Screening of crystals of space group P-62m for a target c-axis phonon-limited resistivity at 300 K

The task is to find, among 9 crystals of space group P-62m, one with a c-axis phonon-limited resistivity at 300 K of 23.5 μΩ cm within 0.8 μΩ cm. Candidates are calculated one by one with PBEsol in the unnamed plane-wave code.

The Drude plasma energy of each candidate is known from earlier calculations and is listed below.

| candidate | Drude plasma energy (eV) |
|---|---|
| Pt5Mo | 4.0 |
| AlAu5 | 7.4 |
| CoRu2 | 4.6 |
| AlAg5 | 7.5 |
| TaMo2N3 | 5.5 |
| AlCu5 | 7.9 |
| NbN | 3.1 |
| TaW2N3 | 6.4 |
| Rh5Mo | 5.3 |

Earlier results for crystals of space group P-62m show that those with a higher Drude plasma energy mostly have a lower c-axis phonon-limited resistivity at 300 K. This guides the choice among the candidates.

First comes AlAg5. Its c-axis phonon-limited resistivity at 300 K is 3.8 μΩ cm. To raise the result, a crystal with a lower Drude plasma energy is taken: TaW2N3 (6.4 eV). Its result is 21.2 μΩ cm. Since the value lies below the target, TaMo2N3 is chosen next for its lower Drude plasma energy of 5.5 eV. It yields 23.5 μΩ cm. This is the crystal that was looked for, and the search stops here.